The question here is at which biaxial strain in the (010) plane the band gap of VReMo2S8 (Imm2) reaches 0.620 eV, within 0.030 eV. Calculations with rev-vdW-DF2 in Quantum ESPRESSO 7.5 are used to answer it. Calculations are available only at the following settings: -2.4, -1.2, 0, +1.2 and +2.4 %.

We begin at −1.2 % and obtain 0.732 eV.
Being above the target, this result calls for a second run to find the trend. At 0 % we obtain 0.611 eV.
That is close enough to the target of 0.620 eV, and the search stops.
If exactly 0.620 eV is wanted, interpolation between the runs suggests about −0.09 %.